We want the biaxial strain in the (001) plane at which the effective electron mass of BiVO4 (I4_1/amd) reaches 1.19 mₑ, within 0.02 mₑ, and we find it with r2SCAN calculations in VASP. We can only run calculations at -2.4, -1.2, 0 and +2.4 %, so those are the settings we have to work with.

We start at −2.4 % and get 1.07 mₑ. Starting at an end of the range, we get a value that is too low. That leaves one direction to search in. 0 % comes next and gives 1.31 mₑ. A straight line through the last two runs hits the target at about −1.2 %. The nearest setting we can use is −1.2 %, and it gives 1.18 mₑ. We are within the tolerance now, so we can stop. In total it takes three runs.